We determine the biaxial strain in the (001) plane at which the basal-plane Drude plasma energy of YS (rock salt) reaches 6.775 eV within 0.020 eV, using r2SCAN calculations in the unnamed plane-wave code. Calculations are available only at the following settings: -1.6, -0.8, +0.8 and +1.6 %.

Starting at +1.6 %, the calculation returns 6.655 eV. With the first result, obtained at the end of the range, lying below the target, the remaining candidates all lie on one side. −0.8 % follows and yields 7.000 eV.

From a straight line through the last two runs, the target lies at about +0.77 %. The run at +0.8 %, the closest available setting, gives 6.769 eV. The setting +0.8 % yields 6.769 eV, which satisfies the target of 6.775 eV. Three runs were needed.